# Picking out one of the crystals that contain cobalt by its net spin moment per atom

Among 15 crystals that contain cobalt, we look for one with a net spin moment per atom of 1.195 μB, within 0.060 μB. We calculate candidates one by one with PBEsol in the unnamed plane-wave code.

Earlier calculations give the density of states near the Fermi level of each candidate:

| candidate | DOS within 0.2 eV of the Fermi level (states/eV per atom) |
|---|---|
| ThCo2Sn2 (P4/nmm) | 0.9 |
| Co3Ni4Pt (P2/m) | 1.0 |
| Co2Ni2Pt (R3m) | 1.2 |
| Co3Ru4 (R-3m) | 1.4 |
| Fe2CoNi2 (I4/mmm) | 1.1 |
| CoAg2Sn (Pm) | 0.8 |
| Ba2VCoO6 (Pmm2) | 0.3 |
| ScCoH2 (Pmmm) | 0.6 |
| Co2CuAg3Sn2 (Amm2) | 0.8 |
| Co2SiGe (P2_1/m) | 0.6 |
| Fe2Co3Cu3 (P4mm) | 0.8 |
| Y2AlCoO6 (P-6m2) | 0.4 |
| Mn7Co (Cmmm) | 1.6 |
| FeCo3 (P-6m2) | 1.1 |
| In2Co3Pd3Sb2 (Pmm2) | 0.8 |

Among crystals that contain cobalt, a higher density of states near the Fermi level mostly goes with a larger net spin moment per atom, according to earlier results. This guides our next pick.

For Co2SiGe, our first candidate, the net spin moment per atom is 0.070 μB.

The result falls short, so we pick Co3Ru4, whose density of states near the Fermi level is higher at 1.4 states/eV per atom. We obtain 0.349 μB.

Since the value lies below the target, we move to a higher density of states near the Fermi level and take Mn7Co, at 1.6 states/eV per atom. It yields 1.163 μB.

The result lies within the tolerance of the target, which makes this the crystal we seek.